We have 15 crystals that contain indium to choose from. We want one with a band gap of 0.22 eV, give or take 0.05 eV. Each candidate is calculated in turn with LDA in Quantum ESPRESSO. Before these calculations, the structures had been relaxed with PBE.

For each candidate we already know the mean atomic mass. The table lists it.

| candidate | structure | mean atomic mass (u) |
|---|---|---|
| MgIn2Cd2SiO8 | Cm | 45.3 |
| In3Sb2As | Imm2 | 110.5 |
| Sc3InN4 | C2/m | 38.2 |
| YSc2AlIn2N6 | Cm | 43.3 |
| In4AsP3 | P-43m | 78.4 |
| In2SbP | P-4m2 | 95.6 |
| GaIn5N6 | Cm | 60.7 |
| Y2ScInN4 | C2/m | 49.2 |
| AlIn2N3 | P-3m1 | 49.8 |
| Sc2InN3 | P-3m1 | 41.1 |
| Al3In2BN6 | P3m1 | 33.8 |
| InS | I4/mcm | 73.4 |
| GaInO3 | R32 | 46.5 |
| In6Ni4CuAu | Immm | 98.7 |
| LaInPdO4 | I4mm | 60.6 |

Earlier results give us a rule of thumb for crystals that contain indium. When the mean atomic mass is higher, the band gap is mostly smaller. This guides which candidate we try. First candidate: In6Ni4CuAu. Its band gap is 0.00 eV. That is too low. So next we pick a crystal with a lower mean atomic mass: In4AsP3, at 78.4 u. It gives 0.00 eV. Too low. The next candidate should have a lower mean atomic mass. We choose InS, whose mean atomic mass is 73.4 u, and get 0.20 eV. The search is over after three runs: this crystal is the one we were looking for.